## Adjusting the pressure to set the mean nearest-neighbour distance of Au2S (Pn-3m)

For Au2S (Pn-3m), the aim was to find the pressure at which the mean nearest-neighbour distance came to 2.2632 Å, to within 0.0020 Å. This was done by calculations with PBEsol, using SIESTA 5.4.2. Only the settings 0, 1.5, 3 and 6 GPa were open to calculation.

A first run was made at 0 GPa. It gave 2.2767 Å. So far the result had been too high. It is known that pressure usually brings the atoms closer together. The search therefore moved to 1.5 GPa, and this gave 2.2633 Å. With this value inside the tolerance, the search was complete after two runs.